### Finding the strain along [010] under uniaxial stress that gives TiTa2NbC4 (P2/m) a target volume per atom

Goal: a volume per atom of 10.950 Å³ for TiTa2NbC4 (P2/m), within 0.010 Å³, by varying the strain along [010] under uniaxial stress. All runs use PBE in VASP. Calculations can be run at -1.6, -0.8, 0, +0.8 and +1.6 % and at no other settings.

A first run at 0 % yields 11.001 Å³. So far the value is too high. Given that stretching a crystal usually gives it more volume, −0.8 % is run next and produces 10.951 Å³. This meets the target 10.950 Å³ within the tolerance. The search ends here, after two runs.